# Candidates from crystals of three elements with a required band gap

This search goes through 8 crystals of three elements to find one with a band gap of 0.7 eV within 0.1 eV. The calculations use HSE06 in VASP, one crystal at a time. The table below gives the formation energy of the candidates, as obtained in earlier calculations.

| candidate | formation energy (eV/atom) |
|---|---|
| CuInS2 (R-3m) | -0.53 |
| Al2Ga3As5 (Imm2) | -0.54 |
| Cs2Ge2O3 (R-3m) | -1.40 |
| La2NiO4 (I4/mmm) | -2.97 |
| MgGeO3 (R-3) | -2.25 |
| Zn2SeO (P-4m2) | -1.07 |
| GeSn4Te5 (I4) | -0.22 |
| CsZnP (P-6m2) | -0.45 |

Earlier results for crystals of three elements show that those with a higher formation energy mostly have a smaller band gap. This guides the choice of the next candidate.

A first calculation, for CuInS2, yields 2.2 eV. Since the value is too high, the next candidate is GeSn4Te5, with a higher formation energy of -0.22 eV/atom. Its result is 0.7 eV. It matches the target of 0.7 eV within the tolerance, and the search stops after two runs.